In this part I wanted to find out at which biaxial strain in the (001) plane the band gap of GeNi2O4 (spinel) reaches 4.323 eV, within 0.006 eV. To answer this I ran calculations with PBEsol0 in VASP. For the geometry of each crystal I used structures relaxed earlier with r2SCAN. Runs were possible only at -0.75, 0, +0.75 and +1.5 %, so I had to choose from these values.

The first calculation was at 0 %, and the result was 4.380 eV. The first result was too high. To see which direction would bring it down, I also calculated at -0.75 % and got 4.389 eV.

I had moved in the wrong direction, so my next run was at +1.5 %, on the other side. The result was 4.267 eV. I drew a straight line through my last two results, which crosses the target near +0.47 %. The nearest setting available was +0.75 %, giving 4.326 eV. The result is within the tolerance, which ended the search after four runs.